Runs at different values of the pressure were performed with LDA in FLEUR MaX-R8.1 in order to bring the band gap of AlSb (zinc blende) to 1.01 eV, within 0.01 eV. The crystal structures were relaxed beforehand with PBEsol. The settings accessible to the calculations are restricted to 0, 2, 4 and 6 GPa.

A first run at 0 GPa gives 1.17 eV. Since the value at the extreme setting used first was too high, the search was continued on the only remaining side, with 4 GPa. A value of 1.06 eV was obtained. A linear estimate from the last two runs places the target at about 5.8 GPa. The calculation is therefore performed at 6 GPa, the closest available setting, and yields 1.01 eV. This is within the tolerance of the target, 1.01 eV, and the search was ended after three runs.

For reference, the full sequence of runs is provided in the table that follows.

```
pressure (GPa)  band gap (eV)
0                        1.17
4                        1.06
6                        1.01
```